# Target transverse strain of Zr2Ru3MoSi3 (Amm2) by varying the strain along [100] under uniaxial stress

Using VASP and PBEsol, we sought the strain along [100] under uniaxial stress at which the transverse strain of Zr2Ru3MoSi3 (Amm2) comes to -0.39 %, with a tolerance of 0.08 %. The calculations are limited to -2, -1, +1 and +2 %.

First result: 0.38 %, at -1 %. The value so far is too high. Since a crystal that is stretched in one direction usually shrinks across it, the next setting is +1 %, which gives -0.37 %. That matches -0.39 % within tolerance, so the search stops here, after two runs.